Here we search among crystals. There are 14 films that contain aluminium to choose from. We want an ionisation energy of 5.43 eV (within 0.06 eV). Each calculation uses GPAW with PBE and covers one candidate.

Each candidate's band gap is known from earlier calculations. The table lists them.

```
candidate          crystal structure                    film  band gap (eV)
YAlN2(11-20)                     R3m                   6.8 Å           1.38
Al2AsP(100)                    P-4m2                  17.9 Å           1.00
Al2O3(0001)                     R-3c                   4.4 Å           3.33
Al2GaSbAs2(11-20)               P3m1                   6.3 Å           0.24
AlCuO2(11-20)               P6_3/mmc                   4.3 Å           1.31
Al2TeC(11-20)                      –  7 Å, Te at the surface           0.83
GaAlAs2(100)                  Pmn2_1                   6.1 Å           0.92
AlCuTe2(110)                   I-42d                   8.6 Å           0.99
AlInS3(10-10)                    R-3                   5.5 Å           1.74
AlBAs2(110)                     C2/m                   3.5 Å           0.28
Al2InP3(100)                  Cmc2_1                   6.0 Å           1.35
AlN(10-10)                  wurtzite                  10.8 Å           2.64
Al4GaAs5(100)                   Imm2                   8.1 Å           1.20
ScAlO3(001)                     C2/m                   6.4 Å           3.92
```

We can use a trend seen in films that contain aluminium. Those with a larger band gap mostly have a higher ionisation energy.

First up: GaAlAs2(100). We get an ionisation energy of 5.36 eV. With the result below the target, the search moved to Al2AsP(100), whose band gap is larger at 1.00 eV, and obtained 5.44 eV. That is our crystal. In total we made two runs.